For 8 crystals that contain zinc, the mean nearest-neighbour distance is computed one by one with PBEsol using VASP, until a value of 2.4460 Å within 0.0400 Å is found.

Each candidate is listed with its mean atomic mass, which is known beforehand.

| candidate | mean atomic mass (u) |
|---|---|
| ZnSn2Pb3Te6 (P4mm) | 140.83 |
| ZnCdGe2O6 (R3) | 41.90 |
| ZnBeGaCuS4 (I-4) | 41.99 |
| ZnAl2Te2Se2 (C2) | 76.07 |
| Zn3Hg2SeS4 (R3m) | 80.45 |
| Zn2CdO3 (Cm) | 48.53 |
| RbZnBi (P4/nmm) | 119.94 |
| Zn4AgPd3 (R-3m) | 86.08 |

Earlier results for crystals that contain zinc show that a higher mean atomic mass mostly goes with a larger mean nearest-neighbour distance. This is used to guide the choice of candidates.

1. A first calculation is made for Zn4AgPd3, giving 2.6342 Å.
2. Too high a value calls for a lower mean atomic mass, and ZnAl2Te2Se2, with 76.07 u, is calculated next, yielding 2.4870 Å.
3. As the value lies above the target, Zn2CdO3 is selected, having a lower mean atomic mass of 48.53 u. It gives 2.0007 Å.

On the basis of the results obtained and the rule by which the search was guided, the wanted crystal is expected to have a mean atomic mass between 48.53 u and 76.07 u. No untried candidate falls within this range, and the search is therefore closed without a match. The closest result, 2.4870 Å, was obtained for ZnAl2Te2Se2.